**Selecting from crystals of space group P3m1 by volume per atom**

This search asks which of 11 crystals of space group P3m1 has a volume per atom of 25.444 Å³, within 0.600 Å³. We calculate the volume per atom with LDA in SIESTA, one candidate at a time. We already know the mean atomic mass of every candidate, as the following table shows.

```
candidate  mean atomic mass (u)
Al3SbAsP                   51.4
Bi5SbSe6                  136.7
LiSbO2                     40.2
TiTeSe                     84.8
Hg6SeS5                   120.2
Mo4Te7Se                  113.0
HfTaCN                     96.4
CdGeN2                     53.3
ZnHgTeS                   106.4
Bi8TeSe3                  169.7
ZrSiSnC                    62.5
```

Among crystals of space group P3m1, a higher mean atomic mass mostly goes with a larger volume per atom, according to earlier results. The search uses this to pick candidates.

First, we calculate Al3SbAsP and obtain 23.743 Å³. Since the value is too low, we move to a higher mean atomic mass and calculate ZrSiSnC (62.5 u), which yields 17.421 Å³. Contrary to the rule of thumb, ZrSiSnC moves the result away from the target, so the mean atomic mass does not tell the whole story. Since the value is too low, we move to a higher mean atomic mass and calculate Mo4Te7Se (113.0 u), which yields 23.784 Å³. A linear estimate through the last two results gives a mean atomic mass of about 126.2 u for the target. Hg6SeS5, at 120.2 u, comes closest among those left and yields 25.298 Å³. This crystal meets the target, and the search ends.